For Hf2Ge (I4/mcm), we look for the biaxial strain in the (100) plane at which the mean nearest-neighbour distance comes to 2.795 Å, allowing a deviation of 0.003 Å. Each run uses PBE in CP2K. Calculations are available only at the following settings: -1.5, 0, +1.5 and +3 %.

A first calculation at 0 % returns 2.778 Å.

The value so far is too low. Because stretching a crystal usually moves its atoms apart, the next setting should lie on the side this indicates, so we try +3 %. It gives 2.813 Å.

The linear estimate from the last two runs is about +1.5 %. Taking the nearest setting, +1.5 %, we find 2.795 Å.

Here the result meets the target within the tolerance, and the search is complete after three runs.